Finding the right volume per atom among crystals of space group R3m

The goal was to find, among 10 crystals of space group R3m, a crystal with a volume per atom of 14.019 Å³, give or take 0.800 Å³. Candidates were calculated one by one with PBE in VASP. For each candidate, the mean atomic mass was known beforehand:

\begin{tabular}{lr}
\hline
candidate & mean atomic mass (u) \\
\hline
MgSnAs2 & 73.21 \\
NbC & 52.46 \\
Co3Si2SeS & 49.14 \\
TaSi7C8 & 29.60 \\
Al2BiSb & 96.18 \\
Si3Sn2Pb3 & 117.91 \\
BeHgS2 & 68.43 \\
In7Ni4Sb & 96.69 \\
AlIn4As3N2 & 73.90 \\
RuPbO3 & 71.25 \\
\hline
\end{tabular}

For crystals of space group R3m, earlier results suggested that a higher mean atomic mass usually meant a larger volume per atom, so the search followed that lead. The calculation for Si3Sn2Pb3, the first candidate, gave 32.378 Å³. With the result too high, the next pick was NbC, whose mean atomic mass was lower at 52.46 u. It gave 14.106 Å³. This crystal met the target, and the search ended there.